This part asks at which pressure the lattice parameter a of Zn5CdS6 (P3m1) comes to 3.846 Å, with a tolerance of 0.001 Å. To answer this, calculations were run with r2SCAN in VASP 6.6.1. Only a fixed set of settings is available for the runs, namely 0, 0.5, 1 and 1.5 GPa.

At 0 GPa, the first calculation gives 3.854 Å. At this stage the value is too high. Since pressure usually shortens the lattice parameters, the search moved to 0.5 GPa, and the calculation there gave 3.845 Å.

This meets the target of 3.846 Å within the tolerance, and the search ends. If the runs are interpolated, the setting for exactly 3.846 Å comes out as about 0.444 GPa.